## Selection from crystals that contain gold by minimum optical phonon frequency

Among 8 crystals that contain gold, a minimum optical phonon frequency of 83.19 cm⁻¹ (tolerance 4.00 cm⁻¹) is sought. Each candidate is calculated in turn with PBEsol using VASP 6.6.1.

Previously calculated volume per atom for each candidate:

```
candidate              volume per atom (Å³)
K2AuBi (Cmcm)                          34.3
Ag2AuSb (P-6m2)                        19.2
Ni2Au (I4/mmm)                         12.6
Zn2AuGe (F-43m)                        16.4
GaAuTe2 (I-42d)                        29.5
Li2AuSn (F-43m)                        16.7
Au3Sb (Pmm2)                           19.1
LuAuSn (half-Heusler)                  23.5
```

Earlier results for crystals that contain gold show that those with a larger volume per atom mostly have a lower minimum optical phonon frequency. This guides the choice.

Run 1 is Ag2AuSb. Its minimum optical phonon frequency is 30.30 cm⁻¹. Since the value is below the target, a candidate with a smaller volume per atom follows: Ni2Au, at 12.6 Å³. Result: 157.78 cm⁻¹. Linear estimate: volume per atom about 16.5 Å³. Nearest remaining candidate: Zn2AuGe, at 16.4 Å³. Result: 65.47 cm⁻¹. After three runs, no match was found. The results so far and the rule that guided the search place the wanted volume per atom between 12.6 Å³ and 16.4 Å³, and no untried candidate falls in that range. The closest result was that of Zn2AuGe, at 65.47 cm⁻¹.